Searching among chlorine-doped crystals for a given change in volume per atom

Our task is to find, among 15 chlorine-doped crystals, a crystal whose change in volume per atom is 5.63 %, within 0.30 %. Each candidate is calculated in turn with PBEsol, using the unnamed plane-wave code. Earlier calculations give the following values of distance to the site's neighbours for the candidates.

| candidate | crystal structure | defect | mean distance to neighbours (Å) |
|---|---|---|---|
| TiO2 | Pbcn | Cl-doped, cell of 24 atoms | 2.35 |
| SbAs5Te7Se2 | P3m1 | Cl-doped, cell of 45 atoms | 2.90 |
| CdHg2Se2S | Cmc2_1 | Cl-doped, cell of 36 atoms | 2.85 |
| CdGeP2 | I-42d | Cl-doped, cell of 32 atoms | 2.74 |
| Cd4Hg2SeS5 | Cm | Cl-doped, cell of 36 atoms | 2.83 |
| TaAlO4 | C2/m | Cl-doped, cell of 36 atoms | 2.47 |
| Mg3Zn2HgO6 | C2 | Cl-doped, cell of 36 atoms | 2.42 |
| GeSnO4 | P2/c | Cl-doped, cell of 24 atoms | 2.37 |
| Ge2TeS | Cm | Cl-doped, −2% biaxial strain in the (100) plane, cell of 36 atoms | 2.81 |
| Mg2VO4 | spinel | Cl-doped, cell of 28 atoms | 2.27 |
| ScIn2Cu3O6 | C2/m | Cl-doped, cell of 36 atoms | 2.18 |
| RuS2 | Pa-3 | Cl-doped, cell of 48 atoms | 2.41 |
| FeSbO4 | Cmmm | Cl-doped, cell of 24 atoms | 2.41 |
| Cu2ZnSnSe4 | I-4 | Cl-doped, cell of 40 atoms | 2.57 |
| SiN2 | Pa-3 | Cl-doped, cell of 48 atoms | 2.09 |

Among chlorine-doped crystals, a larger distance to the site's neighbours has mostly gone together with a smaller change in volume per atom in earlier results, and this guides our choice.

Starting with Cl-doped SbAs5Te7Se2, we obtain 0.45 %.

Too low, then, and so the next candidate should have a smaller distance to the site's neighbours. We take Cl-doped TiO2 (2.35 Å) and find 5.58 %.

This is the crystal we were looking for, and the search ends here after two runs.